The question addressed here is which of 12 crystals with the zinc-blende structure has a Young's modulus of 78.0 GPa, within 6.0 GPa. The Young's modulus is calculated with vdW-DF-cx in SIESTA 5.4.2 for one candidate at a time. The table below gives the volume per atom of the candidates, taken from earlier calculations.

```
candidate  volume per atom (Å³)
InAs                       29.1
SiC                        10.6
GePb                       32.8
SnC                        16.5
SiGe                       21.9
ZnO                        12.1
InP                        26.1
HgSe                       28.6
GeSn                       29.6
MgSe                       27.1
GaAs                       23.6
CdTe                       34.2
```

Earlier results for crystals with the zinc-blende structure show that those with a larger volume per atom mostly have a lower Young's modulus, and this trend guides the choice of candidates. The first candidate is ZnO, and its Young's modulus is calculated to be 118.3 GPa. Because the value exceeds the target, SnC is tried next, since its volume per atom of 16.5 Å³ is larger. It returns 194.9 GPa. The outcome for SnC goes against the rule of thumb, since it lies further from the target, and so the volume per atom cannot be all that matters. The search carries on. With the value too high, the next choice is GaAs, which has a larger volume per atom of 23.6 Å³ and gives 99.6 GPa. A linear estimate from the two latest results gives a volume per atom of about 25.2 Å³ for the target, and InP, which at 26.1 Å³ comes nearest among the remaining crystals, gives 78.3 GPa. This crystal is therefore the one that was sought, and the search ends here.